At which pressure does the mean nearest-neighbour distance of KYS2 (R-3m) come to 2.8044 Å, to within 0.0020 Å? This is answered here by CHGNet 0.3.0+D3(BJ) calculations using the chgnet package. No settings other than 0, 1, 2 and 3 GPa are available for runs.

The first run, at 2 GPa, gives 2.8195 Å.

A value that is too high has been obtained up to this point. Given that pressure usually brings the atoms closer together, the next run is made at 3 GPa. The result is 2.8044 Å.

The target of 2.8044 Å is thus reached within the tolerance, and the search ends here.